# Finding the biaxial strain in the (001) plane that gives FeCo3 (C2/m) the wanted density

We want the biaxial strain in the (001) plane at which FeCo3 (C2/m) has a density of 8.99 g/cm³, within 0.02 g/cm³. The calculations for this are done with PBEsol in VASP 6.6.1. One practical point before we go on: calculations can be done only at -2.4, -1.2, 0, +1.2 and +2.4 %.

We start at 0 % and get 9.13 g/cm³. The value so far is too high. Since stretching a crystal usually lowers its density, the next run uses +2.4 %, and it gives 8.94 g/cm³. Between 0 % and +2.4 % the value passes the target, so we run at +1.2 % next and get 9.02 g/cm³. No setting hits the target of 8.99 g/cm³. It falls between the results for +1.2 % and +2.4 %, which sit next to each other, yet both miss by more than the tolerance. The nearest result comes from +1.2 %: 9.02 g/cm³. Drawing a straight line between the two gives an estimate of about +1.6 %.